**Selecting one of the films that contain nitrogen by its ionisation energy**

In this exercise, the ionisation energy of 11 films that contain nitrogen is calculated candidate by candidate with PBE in CP2K 2026.2, until one is found at 3.70 eV within 0.10 eV. The geometries were not optimized anew: they had been relaxed beforehand with PBEsol. The band gap of each candidate is known from earlier calculations and is listed in the following table.

\begin{tabular}{lrrr}
\hline
candidate & crystal structure & film & band gap (eV) \\
\hline
Al2Ga3P4N(11-20) & R3m & 7.5 Å & 1.5 \\
B2PN(11-20) & R3m & 8.7 Å & 0.2 \\
Sc2InN3(10-10) & P-3m1 & 11.1 Å & 0.3 \\
Al2PN(11-20) & R3m & 6.9 Å & 1.4 \\
AlN(110) & rock salt & 10.0 Å & 1.1 \\
TaNO(001) & P2\_1/c & 5.1 Å & 2.0 \\
Sc5Al3Ga2N10(11-20) & – & 8 Å, Ga at the surface & 0.6 \\
ScAl3In2N6(10-10) & P31m & 14.8 Å & 1.7 \\
Y2ScGaN4(11-20) & R3m & 6.6 Å & 1.4 \\
Sc4GaN5(110) & C2/m & 8.9 Å & 0.9 \\
Ge2N2O(010) & Cmc2\_1 & 11.6 Å & 2.0 \\
\hline
\end{tabular}

Earlier results for films that contain nitrogen show that those with a larger band gap mostly have a higher ionisation energy as well. This guides the choice of the next candidate. The first candidate is AlN(110). Its ionisation energy comes out as 4.52 eV. This is too high, so a crystal with a smaller band gap is taken next: Sc5Al3Ga2N10(11-20), with a band gap of 0.6 eV. It gives 3.72 eV. The result matches the target of 3.70 eV within the tolerance, so this is the crystal we were looking for.